At what pressure does the maximum zone-centre phonon frequency without LO shift of ZnAl2O4 (spinel) reach 784.54 cm⁻¹, to within 3.00 cm⁻¹? We answer this with calculations using PBEsol in Quantum ESPRESSO 7.5. Runs are available only at 0, 3, 6 and 12 GPa, and no intermediate settings may be used.

Starting at 0 GPa, we find 754.47 cm⁻¹. The value from the first run, made at an extreme setting, is too low. Because no setting lies further out on that side, the search must turn toward the others, and the next run, with 6 GPa, gives 785.10 cm⁻¹.

This falls within the tolerance, and with it the search ends after two runs in all. To hit 784.54 cm⁻¹ exactly, interpolation between the runs suggests a setting of about 5.89 GPa.